Target: minimum direct gap of CaMg2Bi2 (P-3m1) equal to 0.60 eV, tolerance 0.01 eV. Variable: strain along [1-100] under uniaxial stress. Method: PBE. Program: FLEUR MaX-R8.1. Structural relaxation was performed separately, with PBEsol. Runs are available only at the following settings: -1, -0.5, 0, +0.5 and +1 %.

Starting at 0 %, the result is 0.56 eV.

Since the value falls short of the target and a single point gives no slope, a run at -0.5 % follows. Result: 0.58 eV.

The last two results, joined by a straight line, put the target near -1.00 %. The run is made at -1 %, the closest available setting, and gives 0.60 eV.

The tolerance is met. No further runs are made.